We seek, among 10 crystals that contain nickel, a crystal whose density of states near the Fermi level is 1.4 states/eV per atom, to within 0.1 states/eV per atom. Candidates are calculated one after another with r2SCAN in GPAW. The calculations start from structures relaxed with another method, LDA. The mean atomic mass of every candidate is already known. The table lists it.

| candidate | mean atomic mass (u) |
|---|---|
| NiPt (CsCl type) | 126.89 |
| Co2NiCu (Cm) | 60.03 |
| TaNiSi (half-Heusler) | 89.24 |
| TiNiCu (I4mm) | 56.70 |
| Co3NiSi4 (R3) | 43.48 |
| NiMoSi (half-Heusler) | 60.91 |
| CoNi2Si6 (Immm) | 38.31 |
| TiAlNi2 (Heusler) | 48.06 |
| Ni4SiGe3 (Pm) | 60.09 |
| NiPt (R-3m) | 126.89 |

In earlier results for crystals that contain nickel, the mean atomic mass and the density of states near the Fermi level mostly rise together, so a higher mean atomic mass points to a higher density of states near the Fermi level. This rule informs the choice.

We begin with TaNiSi, which gives 0.7 states/eV per atom. Since the value is too low, the next candidate should have a higher mean atomic mass. For NiPt (CsCl type) (126.89 u), the result is 1.4 states/eV per atom. With this result the target is met within the tolerance. This crystal is the answer, and the search took two runs.